For BiVO4 (I4_1/amd), we look for the biaxial strain in the (001) plane that brings the strain normal to the plane to −1.002 %, within 0.100 %. Each setting is calculated with PBE, using GPAW 26.7.0. The calculations are limited to -2.4, -1.2, +1.2 and +2.4 %, and no other settings are possible.

Run 1 is at −2.4 %. It gives 1.686 %. Current value: too high. Because a crystal that is stretched in a plane usually gets thinner across it, the search moves toward +1.2 %. Result: −0.716 %.

Not far enough yet. The next setting, +2.4 %, lies further in the same direction and gives −1.366 %. The best that the available settings offer is +1.2 %, with −0.716 %, and that is still outside the tolerance. The target −1.002 % lies between the results for the neighbouring settings +1.2 % and +2.4 %. A straight line through those two results crosses the target at about +1.7 %.